A search over the biaxial strain in the (001) plane for a desired density in Ba2ZrTiO6 (Fm-3m)

At which biaxial strain in the (001) plane does the density of Ba2ZrTiO6 (Fm-3m) come to 6.10 g/cm³, within a tolerance of 0.02 g/cm³? Calculations with PBEsol, carried out in SIESTA, are used to answer this. Runs were possible at 0, +1.5, +3 and +4.5 % only, and the discussion below is confined to these settings.

A first run is made at 0 %, yielding 6.24 g/cm³.

At +1.5 %, the calculation gives 6.11 g/cm³. This setting was selected because the preceding value was too high and because stretching a crystal usually lowers its density. The deviation from the target is within the tolerance. The search is accordingly complete after two runs.